We wanted to find the pressure at which TiBiO3 (cubic perovskite) had a lattice parameter a of 3.896 Å, give or take 0.002 Å. For that we ran PET-MAD-S 1.6 in UPET 0.3.1. Only the settings 0, 2, 4 and 6 GPa are admissible for the calculations.

Our first try was at 2 GPa, which came out at 3.909 Å. At this point the value was too high. We knew that pressure usually shortens the lattice parameters, so we moved to 4 GPa, which gave 3.897 Å. That fell inside the tolerance, and we were done after two runs.